For MgZn4O5 (C2/m), the thickness of a film with (100) faces is sought at which a work function of 5.06 eV is obtained, with a tolerance of 0.01 eV. All runs were carried out with PBEsol in the unnamed code. Runs are possible at 4.3, 8.7, 13 and 17.4 Å only, and no other settings were considered.

The first calculation, at 8.7 Å, gives 4.99 eV. With the value too low and the direction of change not yet known, a second setting, 4.3 Å, is tried. This gives 5.06 eV. Since the deviation from 5.06 eV is within the tolerance, this setting was accepted and the search was terminated after two runs.